Searching crystals that contain antimony for a target minimum direct gap

This protocol describes a search through 10 crystals that contain antimony for a minimum direct gap of 1.8 eV, within 0.1 eV. The candidates are calculated one by one with FLEUR at the WC level. Structural relaxation was done beforehand, with PBEsol.

Before the search, the mean atomic mass of each candidate is available. The values are these:

```
candidate	structure	mean atomic mass (u)
AlGaSbP	Pmm2	62.4
Al4SbAs3	P-43m	56.8
Li3Sb	P6_3/mmc	35.6
Sr2GaSbO6	Fm-3m	46.3
Al3SbAs2	I-4m2	58.8
AlGaInSb3	Imm2	96.1
Al2BiSb	R3m	96.2
YNiSb	half-Heusler	89.8
Na3Sb	P6_3/mmc	47.7
K3Sb	P6_3/mmc	59.8
```

Among crystals that contain antimony, a higher mean atomic mass mostly goes with a smaller minimum direct gap, as earlier results show. We use this to choose which candidate to calculate.

The first calculation, for AlGaSbP, gives 0.3 eV. Too low. The next candidate should have a lower mean atomic mass, so we take Li3Sb, whose mean atomic mass is 35.6 u. Result: 1.8 eV. This crystal is therefore the one we were looking for, and the search ends after two runs.